Which of 11 crystals of space group I-4m2 has a Debye temperature of 381.7 K, within 10.0 K? We calculate Debye temperature for one candidate at a time, at the PBEsol level with VASP.

For each candidate, the volume per atom from earlier calculations is shown below.

| candidate | volume per atom (Å³) |
|---|---|
| Zn3TeS2 | 21.92 |
| TaVO4 | 12.07 |
| Zn3Be2Se4S | 19.51 |
| ZrHfO4 | 13.99 |
| ZnCd2Se3 | 26.18 |
| Al2GaAsN2 | 14.13 |
| Ga2CuAsS2 | 19.74 |
| GaIn2Sb2P | 29.37 |
| HfPtRuSi2 | 15.21 |
| LuScP2O8 | 10.97 |
| WMoC | 12.15 |

Earlier results for crystals of space group I-4m2 indicate that those with a larger volume per atom mostly have a lower Debye temperature, which is used to guide the search. For ZnCd2Se3, the first candidate, the calculated Debye temperature is 205.4 K. Next is HfPtRuSi2, whose volume per atom of 15.21 Å³ is smaller. Its result is 384.2 K. Matching the target of 381.7 K, this crystal is the one sought, found after two runs.